The aim here is to find the share of Si replaced by B at which Si3C (Imm2) has a lattice parameter c of 6.032 Å, give or take 0.003 Å, using calculations with r2SCAN+D3(BJ)-ATM in the unnamed plane-wave code. The choice is limited, as the calculations can be carried out only at 0, 1.85, 3.33 and 8.33 %.

At 8.33 %, the starting point, the result is 5.990 Å.
The search began at an extreme setting, and the result came out too low. That leaves settings on one side only. Trying 3.33 % next gives 6.019 Å.
If the last two results are joined by a straight line, the target lies at about 1.1 %. The nearest setting available, 1.85 %, gives 6.031 Å.
That lies within the tolerance, and no further runs are needed.